At which biaxial strain in the (0001) plane does the strain normal to the plane of BaMg2Sb2 (P-3m1) come to -1.10 %, within 0.10 %? This was determined from PBEsol calculations in GPAW 26.7.0. Within this study, runs can be made at -1.6, -0.8, +0.8 and +1.6 % and at no other setting.

Our initial setting of +0.8 % gives -0.54 %. At this stage the result was too high. It is known that a crystal that is stretched in a plane usually gets thinner across it, so +1.6 % was chosen next, giving -1.08 %. Since this result is within the tolerance, no further runs were needed. In total, the search took two runs.